Which biaxial strain in the (001) plane yields a density of 8.105 g/cm³ (within 0.030 g/cm³) for RhSb3 (Im-3)? We answer with LDA calculations in VASP. Only -2.4, -1.2, 0, +1.2 and +2.4 % are available as settings for the runs.

We begin with 0 %. The result is 7.987 g/cm³. The current result is too low. We use the fact that stretching a crystal usually lowers its density and choose −1.2 % as the next setting. This run gives 8.124 g/cm³. We accept this result, since it falls within the tolerance around the target 8.105 g/cm³. The search ends after two runs.